# A screen of crystals that contain titanium for a chosen elastic constant C44

This search looks among 11 crystals that contain titanium for one whose elastic constant C44 equals 31.2 GPa, within 1.0 GPa. Candidates are calculated one after the other with rVV10 in the unnamed code.

Earlier calculations provide the volume per atom for every candidate, as shown in the following table.

\begin{tabular}{lr}
\hline
candidate & volume per atom (Å³) \\
\hline
Ti2Te2C (I4/mmm) & 23.033 \\
TiMo3S8 (P-6m2) & 18.780 \\
TiCoCl6 (R3) & 22.824 \\
Ti3WTe8 (P-6m2) & 28.061 \\
TiMo3Se8 (P-6m2) & 21.663 \\
TiN (rock salt) & 9.765 \\
TiSnPb2O6 (P4mm) & 14.478 \\
HfTi2Se6 (P-31m) & 23.588 \\
TiSnSeS3 (P3m1) & 22.658 \\
Hf3TiTe8 (R-3m) & 31.395 \\
TiSnSe2S2 (P3m1) & 23.347 \\
\hline
\end{tabular}

Earlier results for crystals that contain titanium show that those with a larger volume per atom mostly have a lower elastic constant C44. The next candidate is chosen with this in mind.

For the first candidate, TiCoCl6, the calculation gives 6.5 GPa.

Because the value is too low, the search turns to TiMo3S8, which has a smaller volume per atom (18.780 Å³). The calculation gives 10.5 GPa.

To bring the value up, the next candidate should have a smaller volume per atom. The choice is TiSnPb2O6, at 14.478 Å³, which gives 38.1 GPa.

The search over three runs did not find the crystal it was looking for. Based on the guiding rule and the values obtained, its volume per atom should lie between 14.478 Å³ and 18.780 Å³. No untried candidate falls in this window. The value closest to the aim was 38.1 GPa, for TiSnPb2O6.